Dependence of the maximum zone-centre phonon frequency without LO shift of InBO3 (R-3c) on biaxial strain in the (0001) plane

A target maximum zone-centre phonon frequency without LO shift of 1237.00 cm⁻¹ for InBO3 (R-3c), within 1.00 cm⁻¹, is approached by varying the biaxial strain in the (0001) plane, with each run computed using PBEsol in VASP. The search was confined to the discrete settings -1.5, -1, -0.5 and 0 %.

An initial run at 0 % yields 1221.87 cm⁻¹. The value from the first run at an extreme setting was found to be too low, which left settings on one side only. -0.5 % was taken next and gave 1229.49 cm⁻¹. A straight line through the last two runs reaches the target at about -0.99 %. The nearest available setting, -1 %, gives 1237.09 cm⁻¹. The tolerance is therefore satisfied, and the search was completed after three runs.